**Which of the crystals that contain palladium reaches the wanted bulk modulus?**

Which of 12 crystals that contain palladium has a bulk modulus of 154.24 GPa, within 4.00 GPa? We calculate the bulk modulus one candidate at a time with PET-OMat-S in UPET.

The table below lists the mean nearest-neighbour distance of each candidate from earlier calculations.

```
candidate	structure	mean nearest-neighbour distance (Å)
NiPdIrRuSi8	P2/m	2.41
FeCoPdRh	Pmmm	2.64
PdMoSi2	P2_1	2.49
CoPdB2	P2_1/m	1.99
Li2InPd	F-43m	2.77
Ni2Pd4Ge3	Amm2	2.49
FeCo2Pd2	R3m	2.54
PdW2B2	Immm	2.09
Ni3Pd3Si2Ge	P-6	2.39
Co2PdPtO4	C2/m	1.94
FePdRh2	P4mm	2.66
Pd2SiGe	Pmma	2.56
```

The choice of candidates follows earlier results for crystals that contain palladium, in which those with a larger mean nearest-neighbour distance mostly show a lower bulk modulus.

The first candidate is Ni3Pd3Si2Ge, and its bulk modulus comes out as 172.52 GPa.

Since the value is too high, we try Ni2Pd4Ge3, which has a larger mean nearest-neighbour distance (2.49 Å). It gives 153.84 GPa.

So this crystal is the one we look for, found after two runs.